Out of 10 crystals that contain gallium, we want the one with a band gap of 1.073 eV within 0.100 eV. The band gap comes from revPBE calculations in ABINIT, done candidate by candidate. We did not relax the structures again here. They come from an earlier relaxation with PBE.

The candidates and their known mean atomic mass are listed in the table below.

```
candidate       structure  mean atomic mass (u)
GaAlP2              F-43m                 39.66
GaInAsP              P3m1                 72.61
GaPO4                 I-4                 27.45
Ga2In2Sb3P             C2                 95.67
AgGaS2              I-42d                 60.43
Ga2In2Sb2AsP           P1                 89.81
GaP           zinc blende                 50.35
Al3GaP4             P-43m                 34.32
CsGaTeS                Cc                 90.57
ScGa2InO6              R3                 39.52
```

To pick candidates we lean on earlier results for crystals that contain gallium: those with a higher mean atomic mass mostly have a smaller band gap.

1. The first candidate is Ga2In2Sb3P. Its band gap comes out as 0.000 eV.
2. Since we fell short, we look for a lower mean atomic mass. GaInAsP, at 72.61 u, gives 0.000 eV.
3. To bring the value up we choose a lower mean atomic mass: GaP has 50.35 u and gives 1.650 eV.
4. A straight line through the last two results puts the target at a mean atomic mass of about 58.13 u. Of the candidates left, AgGaS2 comes nearest (60.43 u), and it gives 1.014 eV.

AgGaS2 meets the target with 1.014 eV, after four runs.